There are 10 crystals of four elements to choose from, and the target is a Young's modulus of 173.4 GPa, within 10.0 GPa. Each candidate gets its own SevenNet-l3i5 calculation in SevenNet 0.13.0. Each candidate's mean nearest-neighbour distance has been calculated before, and the values are listed below.

\begin{tabular}{lrr}
\hline
candidate & structure & mean nearest-neighbour distance (Å) \\
\hline
MgZn5Cd2O8 & Pm & 2.021 \\
HfTi2CN2 & P3m1 & 2.171 \\
MnCoMo2Ge2 & P3m1 & 2.492 \\
InAuTeSe & P3m1 & 2.681 \\
Hf5SN5O & Cm & 2.200 \\
AlIn5Sb2As4 & C222 & 2.647 \\
MnCr4FeB4 & P4/m & 2.050 \\
TaNbMo2P4 & P3m1 & 2.495 \\
Al3GaAg4O8 & R-3m & 1.994 \\
Co2NiIrGe2 & P-4m2 & 2.372 \\
\hline
\end{tabular}

Earlier results for crystals of four elements show that those with a larger mean nearest-neighbour distance mostly have a lower Young's modulus, which helps guide the choice. To begin, MnCoMo2Ge2 is calculated. Its Young's modulus is 101.5 GPa. Since the value is below the target, Co2NiIrGe2 follows, its mean nearest-neighbour distance of 2.372 Å being smaller. It returns 81.6 GPa. That result for Co2NiIrGe2 does not fit the rule of thumb, showing that more than mean nearest-neighbour distance is at play. More candidates remain to be tried. To bring the value up, a crystal with a smaller mean nearest-neighbour distance is chosen: HfTi2CN2, at 2.171 Å. It gives 361.3 GPa. Above the target, then. Next in line is Hf5SN5O, chosen for its larger mean nearest-neighbour distance of 2.200 Å, and it gives 167.5 GPa. That matches the target of 173.4 GPa, so this crystal is the one sought.